**Thickness of a film with (10-10) faces that gives CdS (wurtzite) the wanted minimum direct gap**

The workflow varies the thickness of a film with (10-10) faces for CdS (wurtzite). It stops when the calculated minimum direct gap is within 0.1 eV of 2.1 eV. All runs use PBE+D3(BJ) in CP2K. Runs are possible only at the following settings: 3.6, 7.1, 10.7 and 14.3 Å.

A first calculation is made at 7.1 Å. It returns 1.7 eV.

This value is too low. A single run does not show which direction raises it. A second run is therefore made at 10.7 Å. It gives 1.5 eV.

The value moved further from the target. The setting is changed in the other direction, to 3.6 Å. There the value is 2.1 eV.

This meets the tolerance. The workflow ends the search.

The following table summarizes every run. Rows follow the order in which the runs were made.

| thickness (Å) | minimum direct gap (eV) |
|---|---|
| 7.1 | 1.7 |
| 10.7 | 1.5 |
| 3.6 | 2.1 |